Exercise: which of 11 crystals that contain indium has a formation energy of −1.435 eV/atom, within 0.080 eV/atom? The formation energy is calculated one candidate at a time with SevenNet-0 in SevenNet 0.13.0.

Values of volume per atom for the candidates, known from earlier calculations, are given in the table.

| candidate | volume per atom (Å³) |
|---|---|
| LaNbInC (P6_3mc) | 19.7 |
| Ga3InP4 (R3m) | 22.2 |
| GaInGeO4 (R3m) | 13.7 |
| YSc3InN5 (R3m) | 12.4 |
| In3TlP4 (P3m1) | 27.1 |
| Al2InN3 (C2/m) | 10.2 |
| Sc2AlInSi4O14 (C2) | 11.4 |
| TiGaInAs3 (P3m1) | 25.6 |
| YScGaInN4 (Pmm2) | 12.4 |
| Mg3In2SiO8 (Cm) | 11.8 |
| Mg2GaIn3O8 (R-3m) | 12.7 |

Among crystals that contain indium, a larger volume per atom mostly goes with a higher formation energy, according to earlier results. The search uses this rule. A first calculation, for Ga3InP4, yields a formation energy of −0.349 eV/atom. The result exceeds the target. We therefore choose GaInGeO4, whose volume per atom is smaller (13.7 Å³), and obtain −1.467 eV/atom. This is the required crystal. The search took two runs.